## Finding the strain along [001] under uniaxial stress that gives MnCoNi3Pd3 (P-4m2) a target uniaxial stress

The task is to find the strain along [001] under uniaxial stress at which MnCoNi3Pd3 (P-4m2) has a uniaxial stress of -2.13 GPa, to within 0.20 GPa. The calculations use SevenNet-l3i5 in SevenNet 0.13.0. We can only run the calculation at the following settings: -2, -1, +1 and +2 %.

We begin with +1 %, which gives 1.15 GPa. The current value is too high, and since more stretching needs more tensile stress, we choose -2 % for the next run. It yields -2.13 GPa. This matches the target of -2.13 GPa within the tolerance, so the search stops after two runs.